Worked exercise: searching cadmium-doped crystals for a given change in volume per atom

Our target is a change in volume per atom of 1.36 %, with a tolerance of 0.06 %. The candidates are 10 cadmium-doped crystals. We compute their changes in volume per atom one by one with PBEsol in VASP. We already know the distance to the site's neighbours for every candidate from earlier calculations. They are collected in the following table.

```
candidate,crystal structure,defect,mean distance to neighbours (Å)
In2Au,antifluorite,"Cd-doped, cell of 24 atoms",2.84
Hf4Al3,P6/mmm,"Cd-doped, cell of 28 atoms",2.94
Al4InSb5,R3m,"Cd-doped, cell of 30 atoms",2.77
MgCu2,R-3m,"Cd-doped, −1.5% biaxial strain in the (111) plane, cell of 24 atoms",2.90
AlGaIn2As4,R3m,"Cd-doped, cell of 32 atoms",2.59
In3Ni2,P-3m1,"Cd-doped, cell of 30 atoms",2.88
ZnSiAs2,I-42d,"Cd-doped, cell of 32 atoms",2.57
Al2GaInO6,P-3m1,"Cd-doped, cell of 40 atoms",2.09
AgAuPd2,P2/m,"Cd-doped, cell of 32 atoms",2.83
LuAl3,P6_3/mmc,"Cd-doped, cell of 24 atoms",2.97
```

We can use a trend found in earlier results for cadmium-doped crystals. In these crystals, the change in volume per atom is mostly smaller where the distance to the site's neighbours is larger. That guides our choice.

The first candidate is Cd-doped In3Ni2. Its change in volume per atom comes out as -0.20 %. We are below the target. We therefore move to a smaller distance to the site's neighbours. The candidate Cd-doped ZnSiAs2 has 2.57 Å and gives 1.40 %. That is close enough to 1.36 %. This crystal is our answer.